**Finding the biaxial strain in the (001) plane that gives WO3 (ReO3 type) a target strain normal to the plane**

Calculations with PBE in Quantum ESPRESSO 7.5 are used to find out at which biaxial strain in the (001) plane the strain normal to the plane of WO3 (ReO3 type) equals 0.15 %, to within 0.01 %. Calculations are possible at -1, -0.5, +0.5 and +1 %. Settings in between these values are not covered.

The search starts at -0.5 %, where the result is 0.07 %. A result that is too low can be corrected with a known relation, namely that a crystal that is stretched in a plane usually gets thinner across it. Following it, the search continues at -1 %, which gives 0.15 %. The search is complete after two runs, because this value is within the tolerance.